## Finding the number of layers that gives SnO (Pmn2_1) the wanted minimum direct gap

This entry tracks the search for the number of layers that brings the minimum direct gap of SnO (Pmn2_1) to 2.486 eV, within 0.040 eV, using r2SCAN+rVV10 calculations in the unnamed code. Runs exist for 1, 2, 3 and 4 layers and for no other settings.

We start at 4 layers, which gives 2.384 eV. At the end of the range, the first run gave a value that is too low. That leaves settings on one side only. Next is 3 layers, which gives 2.484 eV. That result is within the tolerance, which ends the search.